Among 12 point defects in crystals that contain tantalum, the search looks for one whose defect formation energy comes to 17.15 eV, give or take 0.70 eV, calculating candidates one by one with SevenNet-l3i5 in SevenNet 0.13.0.

The table below gathers the outward shift of the neighbours of each candidate, taken from earlier calculations.

<table>
<tr><th>candidate</th><th>crystal structure</th><th>defect</th><th>mean outward shift of neighbours (Å)</th></tr>
<tr><td>TaNbAl2O8</td><td>Pnc2</td><td>Ta vacancy, cell of 47 atoms</td><td>0.152</td></tr>
<tr><td>Sc2Ta2GaAs</td><td>F222</td><td>Ga-on-As antisite, cell of 36 atoms</td><td>0.008</td></tr>
<tr><td>Ta2O5</td><td>Cmmm</td><td>O vacancy (site 1 of 3), cell of 27 atoms</td><td>0.066</td></tr>
<tr><td>TaNbAl6</td><td>P4/mmm</td><td>Al-on-Ta antisite, cell of 32 atoms</td><td>0.006</td></tr>
<tr><td>TaSnS2</td><td>P6_3/mmc</td><td>Sn vacancy, cell of 31 atoms</td><td>-0.046</td></tr>
<tr><td>Ta2NbCN2</td><td>Pm</td><td>Nb vacancy, cell of 35 atoms</td><td>0.070</td></tr>
<tr><td>Ta2Cd2O7</td><td>Fd-3m</td><td>Ta vacancy, cell of 43 atoms</td><td>0.432</td></tr>
<tr><td>TaW3Si7Ge</td><td>Cm</td><td>Si vacancy (site 6 of 7), cell of 35 atoms</td><td>-0.031</td></tr>
<tr><td>Ba2ScTaO6</td><td>P4/mmm</td><td>O vacancy (next to 2 Sc), cell of 29 atoms</td><td>0.144</td></tr>
<tr><td>TiTaAl4</td><td>Amm2</td><td>Al vacancy (site 2 of 4), cell of 35 atoms</td><td>-0.029</td></tr>
<tr><td>Ta3Nb2CN4</td><td>P3m1</td><td>C vacancy, cell of 39 atoms</td><td>0.039</td></tr>
<tr><td>TaNbVN3</td><td>P3m1</td><td>Ta-on-V antisite, cell of 24 atoms</td><td>0.002</td></tr>
</table>

In earlier calculations on point defects in crystals that contain tantalum, a larger outward shift of the neighbours has mostly been accompanied by a higher defect formation energy, which gives the search a sensible direction.

To start with, the Ga-on-As antisite in Sc2Ta2GaAs is calculated and gives 1.24 eV. Since the value is below the target, the search moves to a crystal with a larger outward shift of the neighbours, namely the Ta vacancy in Ta2Cd2O7 (0.432 Å), which gives 16.86 eV. This result is close enough to the target of 17.15 eV, which makes this crystal the one sought.